The aim was to find the biaxial strain in the (010) plane for which the density of Ba2LaNbO6 (C2/m) equals 6.243 g/cm³ to within 0.010 g/cm³. To this end, r2SCAN calculations were run with VASP. Only the settings -1.5, -0.75, 0, +0.75 and +1.5 % can be used for the runs.

Initially, 0 % was used, and 6.191 g/cm³ was obtained. So far the result is too low. It is known that stretching a crystal usually lowers its density. Accordingly, -1.5 % is chosen as the next setting, and 6.295 g/cm³ is obtained. According to a straight line through the last two runs, the target lies at about -0.75 %. The closest setting available, -0.75 %, gave 6.242 g/cm³. The target of 6.243 g/cm³ is thus met within the tolerance, and the search is ended after three runs.